The aim was to find, among 8 crystals of space group P3_221, a crystal whose minimum optical phonon frequency is 127.7 cm⁻¹ to within 4.0 cm⁻¹. Each candidate was calculated separately using PBE+D3(BJ) in VASP. For guidance, the table gives the known mean atomic mass of every candidate.

| candidate | mean atomic mass (u) |
|---|---|
| Te | 127.60 |
| S | 32.06 |
| HgTe | 164.09 |
| HgO | 108.29 |
| Se | 78.97 |
| HgSe | 139.78 |
| HgS | 116.33 |
| TeSe | 103.29 |

Among crystals of space group P3_221, a higher mean atomic mass has generally gone together with a lower minimum optical phonon frequency in earlier results. The selection here is guided accordingly.

The first candidate is HgSe, with a calculated minimum optical phonon frequency of 28.2 cm⁻¹.

That is too low, so the next candidate should have a lower mean atomic mass: S, at 32.06 u. It gave 126.8 cm⁻¹.

The result agrees with 127.7 cm⁻¹, which identifies this crystal as the one sought.